Work function across films with (110) faces: locating a target value

Among 12 films with (110) faces, we seek one whose work function is 3.97 eV within 0.07 eV, calculating candidates one by one with PBE in GPAW 26.7.0. For each candidate, the mean nearest-neighbour distance is known from earlier calculations and appears in the following table.

| candidate | crystal structure | film | mean nearest-neighbour distance (Å) |
|---|---|---|---|
| Cs2Ni3Se4(110) | Fmmm | 8.1 Å | 2.5948 |
| Hf2TaNbC4(110) | P4/mmm | 4.6 Å | 2.2042 |
| ScZnAlPd(110) | F-43m | 11.3 Å | 2.6784 |
| YMg(110) | CsCl type | 16.1 Å | 3.2581 |
| ZnO(110) | rock salt | 9.2 Å | 2.0628 |
| NbC(110) | zinc blende | 3.4 Å | 2.0093 |
| GeSiC2(110) | P4/mmm | 4.2 Å | 2.0415 |
| MoSi2(110) | I4/mmm | 4.6 Å | 2.5234 |
| VPt2(110) | Immm | 8.9 Å | 2.6174 |
| ScVGe4(110) | F222 | 6.6 Å | 2.5641 |
| AlGeAsSe(110) | P4/mmm | 8.2 Å | 2.6444 |
| SrCa(110) | P4/mmm | 8.6 Å | 3.9876 |

Among films with (110) faces, a larger mean nearest-neighbour distance mostly goes with a smaller work function, according to earlier results. The search uses this trend to pick the next candidate. Calculation starts with YMg(110), whose work function comes out at 3.57 eV. With the result below the target, the search moves to a smaller mean nearest-neighbour distance and takes AlGeAsSe(110) (2.6444 Å), which gives 4.07 eV. The last two results, taken along a straight line, suggest a mean nearest-neighbour distance of roughly 2.7671 Å. Among the candidates left, ScZnAlPd(110) with 2.6784 Å is the closest match and gives 3.98 eV. This is the crystal sought, and the search ends.